To find the pressure at which Sr2HfSnO6 (P4/mmm) has a volume per atom of 13.70 Å³ (within 0.02 Å³), I ran CHGNet 0.3.0 calculations in the chgnet package. Calculations can only be done at 0, 1.5, 3 and 4.5 GPa.

A first calculation at 0 GPa returns 14.08 Å³. So far the value is too high. The next setting follows from the fact that pressure lowers the volume per atom, which points to 3 GPa. Its result is 13.80 Å³. A straight line through the last two runs reaches the target at about 4.1 GPa. The nearest available setting is 4.5 GPa, which gives 13.69 Å³. With this result inside the tolerance, the search is complete after three runs.